The share of Pt replaced by Ag at which the lattice parameter a of Pt (fcc) reaches 3.9687 Å, within 0.0090 Å, is sought here by calculations with PBE in GPAW 26.7.0. The settings considered here are restricted to 0, 25, 75 and 100 %.

The first run, at 75 %, yields 4.0862 Å.

As the value lies above the target and one run alone does not indicate the trend, 100 % is tried next, giving 4.1448 Å.

From a straight line through the two most recent results, the target is expected at about 25 %. The run is made at 25 %, the nearest available setting, and gives 3.9975 Å.

A linear estimate from the last two runs places the target near 10 %. The closest setting available is 0 %, and it yields 3.9674 Å.

The result is therefore sufficiently close to the target of 3.9687 Å, and no further runs were needed.